To see where the volume per atom of Ta3Nb4VN8 (Cm) comes to 10.633 Å³ within 0.040 Å³, I varied the biaxial strain in the (001) plane and calculated each case with SevenNet-l3i5 in SevenNet. Runs are possible only at -2.4, -1.2, 0, +1.2 and +2.4 %.

My first run, at 0 %, gave 10.838 Å³. The last result was too high, and since stretching a crystal usually gives it more volume, -2.4 % was the sensible next setting. That run gave 10.458 Å³. A linear estimate from the two latest runs gives about -1.3 %. The nearest available setting is -1.2 %, and there the result was 10.648 Å³. This is close enough to 10.633 Å³, and the search ended with that run.